**Adjusting the biaxial strain in the (0001) plane to obtain the required maximum zone-centre phonon frequency without LO shift in MgZnO2 (P3m1)**

For MgZnO2 (P3m1), the biaxial strain in the (0001) plane is sought at which the maximum zone-centre phonon frequency without LO shift equals 499.43 cm⁻¹ within 0.50 cm⁻¹. The search uses RPBE as implemented in SIESTA 5.4.2. Calculations can be run only at the following settings: 0, +0.8, +1.6 and +2.4 %.

The search begins at 0 %, where the value is 509.78 cm⁻¹. Next is +0.8 %, which gives 503.11 cm⁻¹. It was chosen because the first run, at an extreme of the range, gave a value above the target, so only one side of the range was left to search.

On a linear estimate from the two most recent runs, the target lies near +1.24 %. A run at +1.6 %, the nearest available setting, gives 499.71 cm⁻¹. The target is reached to within tolerance, and the search ends.